### Finding the strain along [11-20] under uniaxial stress at which AlN (wurtzite) reaches a target minimum optical phonon frequency

The question here is the strain along [11-20] under uniaxial stress at which the minimum optical phonon frequency of AlN (wurtzite) comes to 222.68 cm⁻¹, within 0.70 cm⁻¹. It is answered by calculations with PBE in VASP 6.6.1. Calculations can be done at -4.5, -3, -1.5 and 0 % and at no other setting.

At 0 %, the first run gives 237.22 cm⁻¹. A value that is too high at the outermost setting leaves a single direction open. The search therefore continues with −3 % and obtains 227.68 cm⁻¹. A straight line through the last two runs reaches the target at about −4.6 %. The nearest setting available is −4.5 %, which gives 222.27 cm⁻¹. This is within the tolerance, and the search ends.